# Pressure needed for a given lattice parameter a in CuGe3Te4 (Cmmm)

For CuGe3Te4 (Cmmm), the pressure is sought at which the lattice parameter a comes to 7.91 Å (within 0.02 Å). The runs use PET-MAD-S 1.6 in UPET 0.3.1. The accessible settings are limited to 0, 2, 4, 6 and 8 GPa.

First run: 0 GPa, giving 8.24 Å. 2 GPa is chosen next, because the value is too high and pressure usually shortens the lattice parameters. It gives 8.15 Å. A straight line through the last two runs reaches the target at about 7.3 GPa. The nearest available setting is 8 GPa, which gives 7.92 Å. This lies within the tolerance of the target, so no further run is needed. Total: three runs.

Every run made so far is collected below, earliest first.

```
pressure (GPa),a (Å)
0,8.24
2,8.15
8,7.92
```